Task: find, among 11 crystals of four elements, a crystal whose volume per atom is 14.309 Å³ (tolerance 0.500 Å³). Method: SevenNet-0, program: SevenNet, one candidate per run.

For each candidate, the mean atomic mass is already available:

| candidate | structure | mean atomic mass (u) |
|---|---|---|
| Ti2MnNi3O8 | R-3m | 32 |
| Li2TaVO6 | R3 | 34 |
| Hf4Ni4SiPb3 | P-43m | 133 |
| MgZn2CdO4 | Amm2 | 41 |
| YTaGe2O8 | I-4 | 45 |
| AlTlAsP | P3m1 | 84 |
| CoNiPtRu | P4mm | 103 |
| Zn4TeSe2S | P3m1 | 72 |
| YAl3In2N6 | Cm | 40 |
| Sr2HfTaO6 | P4/mmm | 63 |
| Na2VFeO4 | C2/m | 27 |

The choice is guided by earlier results for crystals of four elements: in these, a higher mean atomic mass mostly comes with a larger volume per atom.

1. YAl3In2N6 is calculated first and gives 13.537 Å³.
2. The last result is too low, so the next candidate has a higher mean atomic mass: YTaGe2O8, with 45 u. It gives 10.942 Å³.
3. Against expectation, YTaGe2O8 moved the result away from the target. The mean atomic mass alone does not determine the outcome. The search goes on. Since the value is below the target, we move to a higher mean atomic mass and take Sr2HfTaO6, whose mean atomic mass is 63 u. The result is 13.849 Å³.

This is the crystal that was looked for. The search took three runs.